A search over pressure for a target lattice parameter a of MgZnBrN (R3m)

The question here is which pressure gives MgZnBrN (R3m) a lattice parameter a of 3.333 Å, within 0.001 Å. We calculate the lattice parameter a with MACE-MPA-0+D3(BJ), using MACE. Our runs are limited to the settings 0, 0.5, 1 and 1.5 GPa.

The first run, at 0 GPa, gives 3.343 Å.

The current value is too high, and pressure usually shortens the lattice parameters. The next setting is therefore 1 GPa. It returns 3.333 Å. Since the value is within the tolerance, the search ends.